Finding the biaxial strain in the (100) plane that gives Zr5CN4 (C2/m) a chosen density

We want to find the biaxial strain in the (100) plane at which Zr5CN4 (C2/m) has a density of 7.010 g/cm³, with a tolerance of 0.010 g/cm³. To do this, we run r2SCAN calculations in VASP at several settings. Keep in mind that the search is limited to the settings -0.8, 0, +0.8 and +1.6 %, because runs can only be carried out at these.

To start, we try 0 %, which gives 7.087 g/cm³. The result so far is too high. Since stretching a crystal usually lowers its density, the next setting should lie on the side that corrects this, so we ran +1.6 %, which gave 6.934 g/cm³. A linear estimate from the last two runs puts the target at roughly +0.81 %. The nearest setting available is +0.8 %, and the run there yields 7.011 g/cm³. That is close enough to the target of 7.010 g/cm³, and no further runs were needed. In total the search took three runs.